Biaxial strain in the (100) plane as a route to a target mean nearest-neighbour distance in Ni3PtSi2Ge2 (Pm)

This search looks for the biaxial strain in the (100) plane at which the mean nearest-neighbour distance of Ni3PtSi2Ge2 (Pm) equals 2.3263 Å, to within 0.0008 Å. All runs are done with PBEsol in VASP 6.6.1. A run can be set up at 0, +1.2, +2.4 and +3.6 %, but not at any other setting.

The first run, at +2.4 %, gives 2.3317 Å.

So far the result is too high. It is known that stretching a crystal usually moves its atoms apart. This points to +1.2 % as the next setting, which gives 2.3266 Å. This is within the tolerance. The search is complete.